Tuning ZnCd6Te6S (Cm) to a wanted density by varying the biaxial strain in the (100) plane

To find the biaxial strain in the (100) plane that brings the density of ZnCd6Te6S (Cm) to 5.752 g/cm³ (within 0.005 g/cm³), I ran a series of Stillinger-Weber calculations with LAMMPS 22 Jul 2025. For this one, runs can be done at -0.5, 0, +0.5 and +1 % and nowhere in between.

The first run, at -0.5 %, gives 5.789 g/cm³. The value so far is too high. Since stretching a crystal usually lowers its density, the next setting to try is 0 %, and that gives 5.753 g/cm³. That meets the target within the tolerance, and the search ends here.